Crystals that contain gallium screened for shear modulus

We look for a shear modulus of 127 GPa, within 2 GPa, among 12 crystals that contain gallium. Each candidate gets its own LDA calculation in SIESTA. For each candidate, the mean nearest-neighbour distance is known from earlier calculations. The table shows these values.

```
candidate       structure  mean nearest-neighbour distance (Å)
GaIn3Te2Se2            Cm                               2.6347
AlGaS3                R32                               2.3690
AlGaAu       half-Heusler                               2.5968
Ga2TeSe               R3m                               2.4839
Ga3AsN2             I-4m2                               2.0574
LiGa2Ir           Heusler                               2.5932
Ga2AsP              P-4m2                               2.3820
Sc2GaN3             P-3m1                               2.1710
Ga2TeS               R-3m                               2.7049
Ga4TeSe2S             R3m                               2.4482
GaInAs2            P4/mmm                               2.7416
GaS              P6_3/mmc                               2.3276
```

Among crystals that contain gallium, those with a larger mean nearest-neighbour distance mostly have a lower shear modulus. We use this trend to choose the next candidate.

First comes Ga2TeSe. The calculated shear modulus is 20 GPa. This is too low. The next candidate should have a smaller mean nearest-neighbour distance. Sc2GaN3, at 2.1710 Å, gives 127 GPa. This crystal meets the target. No further candidates are needed.